At what biaxial strain in the (010) plane does the minimum direct gap of Ba3HfTi2O9 (Amm2) reach 3.324 eV within 0.007 eV? Runs with r2SCAN in GPAW settle this. Calculations are available only at -2.25, -1.5, -0.75 and 0 %, so the answer must be chosen from these settings.

In the first run, at 0 %, the value obtained is 3.338 eV. The opening run, at the outermost setting, returned a value that is too high. The remaining candidates all lie on one side of it, so -0.75 % follows, with a result of 3.305 eV. With 3.324 eV lying between the results for the adjacent settings -0.75 % and 0 %, and neither result within the tolerance, no setting qualifies. The result for 0 %, 3.338 eV, is the closest. Linear interpolation suggests about -0.32 % as the setting that would reach the target.